**Finding the right thickness of a hydrogen-capped film with (001) faces for a chosen ionisation energy in Si (diamond)**

We want the thickness of a hydrogen-capped film with (001) faces at which Si (diamond) has an ionisation energy of 5.14 eV, to within 0.04 eV, and we find it with PBE calculations in VASP. The possible settings are 4.1, 8.2, 12.2 and 16.3 Å. Runs at other values are not an option.

The search opens at 12.2 Å, with a result of 4.99 eV. It is too low so far, but one run alone cannot tell us which way to move. A second run at 16.3 Å gives 4.88 eV. The last step made things worse, so the search turns back to 8.2 Å on the other side. There the result is 5.16 eV. This meets the target of 5.14 eV within the tolerance, so no further runs are needed. In all, the search took three runs.